The question is at which thickness of a hydrogen-capped film with (110) faces the ionisation energy of SiC (zinc blende) reaches 5.164 eV, to within 0.007 eV. We answer it by calculation with PBE in VASP. It is worth stating the constraint explicitly: the only settings available for runs are 4.6, 6.2, 7.7 and 9.3 Å.

Starting at 9.3 Å, we find 5.094 eV. The first run used a setting at one end of the available range, and its value came out too low. Only settings on one side remain, so the next run uses 6.2 Å. It gives 5.163 eV. The value at 6.2 Å, 5.163 eV, meets the target of 5.164 eV, so we stop after two runs.